### Finding the strain along [100] under uniaxial stress that gives AlCuTe2 (I-42d) a target transverse strain

We look for the strain along [100] under uniaxial stress that brings the transverse strain of AlCuTe2 (I-42d) to 0.67 %, allowing a deviation of 0.06 %. Each run uses HSE06 in VASP 6.6.1. Keep in mind that the crystal can be computed at -1.6, -0.8, +0.8 and +1.6 % only.

A first run is made at +0.8 %, and it gives −0.19 %. It is known that a crystal that is stretched in one direction usually shrinks across it. Since the value so far is too low, this points the search toward −0.8 %, and that setting gives 0.35 %. From a straight line through the two latest points, the target should be near −1.75 %. At −1.6 %, the nearest possible setting, we get 0.64 %. No more runs are needed, since this result is within the tolerance of the target.